At which uniaxial strain along z does CdS (zinc blende) have an energy above the undeformed crystal of 3.5 meV/atom? Tolerance 0.3 meV/atom. Runs use r2SCAN in the unnamed plane-wave code. Settings are limited to -3, -2.5, -2, -1.5, -1 and -0.5 %. Other values cannot be run.

At -3 % the value is 5.3 meV/atom. Value too high at this point. The energy rises as the crystal is deformed further, so we try -1.5 % next. The run gives 1.3 meV/atom. The target sits between -3 % and -1.5 %. So -2 % next. Value: 2.4 meV/atom. Results at -3 % and -2 % bracket the target. Tried -2.5 %. Got 3.7 meV/atom. This meets the target of 3.5 meV/atom. Done after four runs.